We look for a crystal with a transverse speed of sound of 3.6 km/s, allowing 0.1 km/s. There are 8 candidates, all crystals of two elements. The calculations use MACE-MPA-0 in MACE 0.3.16, one candidate at a time. Each candidate has a known mean nearest-neighbour distance from earlier calculations. See the table.

```
candidate	mean nearest-neighbour distance (Å)
Cu3Rh (R-3m)	2.5795
CoRh (WC type)	2.6001
AgMo (P2_1/m)	2.6714
Y2O3 (Ia-3)	2.2742
NaPb3 (Cu3Au type)	3.4811
Ge3Sb4 (P31c)	2.7148
Ga2Fe (P4/mmm)	2.5335
CuMo (P4/mmm)	2.6047
```

Earlier results for crystals of two elements help here. In these, the transverse speed of sound is mostly lower when the mean nearest-neighbour distance is larger.

We begin with CuMo and get 2.4 km/s. The result is below the target. We pick a crystal with a smaller mean nearest-neighbour distance. This is Y2O3, at 2.2742 Å. It gives 3.6 km/s. This crystal fits. The search stops here.